I tried to identify which of 11 crystals that contain lead has an effective hole mass matching 0.658 mₑ within 0.040 mₑ. For this I ran r2SCAN calculations in VASP 6.6.1, one candidate at a time. For each candidate, the band gap is known from earlier calculations, as shown in the following table.

| candidate | structure | band gap (eV) |
|---|---|---|
| Ag2GePbSe4 | Ama2 | 1.173 |
| ZrSnPb2O6 | Pm | 3.026 |
| ZrTiSnPb3O9 | Cm | 3.051 |
| Cd2SnPb2Se5 | R3m | 0.438 |
| Zn5PbS6 | P3m1 | 0.723 |
| PbSbAsO6 | P312 | 2.652 |
| CdPb3S4 | Pmmm | 0.333 |
| BaWMoPbO8 | I-4 | 3.851 |
| KPbCl3 | cubic perovskite | 2.464 |
| CdPbTe2 | I4/mcm | 0.467 |
| RbPbI2Br | Pmmm | 2.592 |

Earlier results for crystals that contain lead show that those with a larger band gap mostly have a larger effective hole mass. I used this to guide my choice.

For Zn5PbS6, the first candidate, I got an effective hole mass of 0.568 mₑ.

Since the result was below the target, I moved to a larger band gap and tried Ag2GePbSe4 (1.173 eV), which gave 0.681 mₑ.

That meets the target of 0.658 mₑ within the tolerance, so this is the crystal I wanted, found after two runs.